I want to find the biaxial strain in the (001) plane at which NiPt3Si4 (Pm) has a density of 11.09 g/cm³, within 0.02 g/cm³. For this I use PBEsol in VASP. My calculations are limited to the following settings: -2, -1, 0, +1 and +2 %.

At -2 % I obtain 11.32 g/cm³. The value so far is too high. Since stretching a crystal usually lowers its density, I move to 0 %, which gives 11.10 g/cm³. This is close enough to the target of 11.09 g/cm³, and the search ends after two runs.